For SnPbSeO2 (I4mm) I look for the pressure that brings the density to 8.747 g/cm³ within 0.050 g/cm³. The runs are MACE-MPA-0 calculations done in MACE. Only the settings 0, 3, 6 and 9 GPa are open to calculation.

The run at 3 GPa comes first and gives 8.390 g/cm³.

Because pressure raises the density, a value that is too low tells me which side to search. I choose 9 GPa and obtain 9.055 g/cm³.

The linear estimate through the last two points is 6.2 GPa. Taking the nearest available setting, 6 GPa, I obtain 8.729 g/cm³.

This result lies close enough to 8.747 g/cm³, and the search ends after three runs.